For GaCuBr4 (C2/m), the question is which share of Br replaced by I gives a lattice parameter c of 6.5620 Å within 0.0200 Å. Each run is a vdW-DF-cx calculation in SIESTA. The answer is limited to the computed settings, which are 0, 25, 50, 75 and 100 %.

A first calculation at 100 % yields 6.9377 Å. A value above the target at the end of the range leaves only one direction open. The run with 50 % comes next and gives 6.7150 Å. Drawing a straight line through the last two runs puts the target near 16 %. The closest available setting is 25 %, which gives 6.5614 Å. This is within the tolerance of the target, and the search ends after three runs.